The density of HgPd5 (P3m1) should reach 12.357 g/cm³, within 0.006 g/cm³. The biaxial strain in the (11-20) plane needed for this is found by SevenNet-0 calculations in SevenNet. The available settings are limited to -1, -0.5, 0, +0.5 and +1 %.

A first run at -0.5 % gives 12.341 g/cm³. The current value is too low, and stretching a crystal usually lowers its density. The search therefore moves to -1 %, which yields 12.361 g/cm³.

The result is within tolerance, which ends the search after two runs. Exactly 12.357 g/cm³ corresponds, by interpolation, to about -0.900 %.